The aim is to find which of 9 crystals that contain aluminium has a degree of spin polarisation near the Fermi level of 63 %, within 2 %. The degree of spin polarisation near the Fermi level is calculated with LDA in SIESTA, one candidate at a time. All structures had been relaxed with r2SCAN before these calculations.

Known values of the mean atomic mass for the candidates:

```
candidate,mean atomic mass (u)
Al2Ni2Cu3Ag3 (Pm),68.6
Al2Ni2Cu3Pt3 (Pm),94.7
Mn5Al4Ga (P4/mmm),45.2
Al2Co3Ni2Cu3 (Pm),53.9
Mn6AlNi (Pm-3),51.9
Mn2AlCo4Ge (P4/mmm),55.7
TaAlCo2 (Heusler),81.4
TiAlFe2 (Heusler),46.6
AlCoAg (half-Heusler),64.6
```

The choice is guided by earlier results for crystals that contain aluminium: where the mean atomic mass is higher, the degree of spin polarisation near the Fermi level is mostly lower.

We start with Mn6AlNi, which gives 33 %. The value is below the target. A candidate with a lower mean atomic mass, Mn5Al4Ga at 45.2 u, gives 65 %. This lies within tolerance, so this crystal is the one sought.